The aim was to find the pressure at which the melting point of SnTe (rock salt) reached 1015.9 K, within 9.0 K. Calculations with r2SCAN in VASP 6.6.1 were used. Melting points come from a machine-learned potential, with a correction to r2SCAN. Runs were possible only at 0, 1.5, 3 and 6 GPa.

The first run, at 0 GPa, gave 957.4 K. Run 1, at the end of the range, fell short of the target. The search therefore continued on the one remaining side with 3 GPa, which gave 1126.6 K.

A straight line through the two latest runs gave about 1.0 GPa for the target, so the next run was at 1.5 GPa, the closest available. It gave 1018.0 K. The result fell inside the tolerance, so no further runs were made. The search took three runs.